Screening crystals that contain lanthanum for a chosen density

This section searches 13 crystals that contain lanthanum for a density of 6.574 g/cm³, within 0.080 g/cm³. Each candidate is calculated in turn with BLYP in SIESTA.

The table below lists the known mean atomic mass of each candidate.

```
candidate  structure  mean atomic mass (u)
La3Co2           R-3                 106.9
La2ZnAg       P4/mmm                 112.8
SrLa2O4         Cmcm                  61.3
Ca2LaNbO6     P4/mmm                  40.8
La2ZnPd       P4/mmm                 112.4
La3Ni2           R-3                 106.8
La2ZnAu       P4/mmm                 135.0
La3Sc           Imm2                 115.4
La2ZnRh       P4/mmm                 111.5
Ba2LaNbO6      Fm-3m                  60.2
NaLaSn2O6      I-42m                  49.5
LaSc3N4         Cmmm                  41.2
NaLaZr2O6      I-42m                  44.0
```

Among crystals that contain lanthanum, a higher mean atomic mass mostly goes with a higher density. The search uses this to pick candidates.

The first run is for LaSc3N4. It gives 4.948 g/cm³.

The value is below the target. The next candidate should have a higher mean atomic mass. La3Ni2 has 106.8 u, and it gives 6.629 g/cm³.

The result matches the target of 6.574 g/cm³ within the tolerance. The search ends with this crystal.